## Finding the pressure that gives ZrMoS4 (P2/m) a chosen lattice parameter a

Our question: at what pressure does the lattice parameter a of ZrMoS4 (P2/m) reach 5.6325 Å, within 0.0200 Å? We answer it with rev-vdW-DF2 calculations in VASP. Our choice is limited to 0, 2, 4 and 8 GPa. Any other setting is outside what we can compute.

The first run is at 0 GPa. It gives 5.7744 Å.

So far the value is too high. Since pressure usually shortens the lattice parameters, the search moves to 2 GPa. That run gives 5.6329 Å. That meets the tolerance. No further runs are needed.